We search for the pressure that brings the lattice parameter b of Ta3NbO10 (Amm2) to 7.023 Å, with a tolerance of 0.006 Å. Each run uses PBEsol in VASP. The choice of settings is limited to 0, 1.5, 3 and 4.5 GPa.

The search begins at 0 GPa, with a result of 7.141 Å. The value so far is too high. Since pressure usually shortens the lattice parameters, the next run uses 3 GPa. It gives 7.060 Å. The last two runs define a line that meets the target near 4.4 GPa. Running at 4.5 GPa, the nearest setting, gives 7.022 Å. The result lies within the tolerance, and the target of 7.023 Å is met after three runs.